Mean nearest-neighbour distance of Ta3V2CrC6 (C2/m) as a function of biaxial strain in the (100) plane

This search uses PBEsol in VASP to find out at which biaxial strain in the (100) plane the mean nearest-neighbour distance of Ta3V2CrC6 (C2/m) comes to 2.1252 Å, within 0.0009 Å. For this, the options are 0, +0.8, +1.6 and +2.4 %, with nothing outside that list.

The search opens with a run at 0 %. The result is 2.1176 Å.

So far the result is too low, and stretching a crystal usually moves its atoms apart. That points to +0.8 %, and the run there gives 2.1258 Å.

This result is within tolerance, and the search is done.